We seek, among 13 crystals that contain yttrium, a crystal whose maximum zone-centre phonon frequency without LO shift is 494.3 cm⁻¹ to within 20.0 cm⁻¹. Each candidate is calculated in turn using LDA in GPAW.

The table lists the volume per atom of every candidate, taken from earlier calculations.

```
candidate     structure  volume per atom (Å³)
NaYS2              R-3m                 21.21
YNbO4             P-4m2                 10.86
YGaN2             I-42d                 12.81
YZnPb      half-Heusler                 23.39
YGa2             P6/mmm                 19.65
LaYO3              P3m1                 14.21
YZn           CsCl type                 20.91
YAlO3              P3m1                 11.38
YIr           CsCl type                 18.84
YSi2             P6/mmm                 18.15
YScN2            P4/mmm                 12.46
LaY             WC type                 31.31
NaYF4              R-3m                 12.81
```

Among crystals that contain yttrium, a larger volume per atom mostly goes with a lower maximum zone-centre phonon frequency without LO shift, according to earlier results. The search uses this rule.

1. The first run concerns YScN2 and gives 537.5 cm⁻¹.
2. The result exceeds the target. We therefore choose LaYO3, whose volume per atom is larger (14.21 Å³), and obtain 506.6 cm⁻¹.

This crystal is the one sought, and the search ends.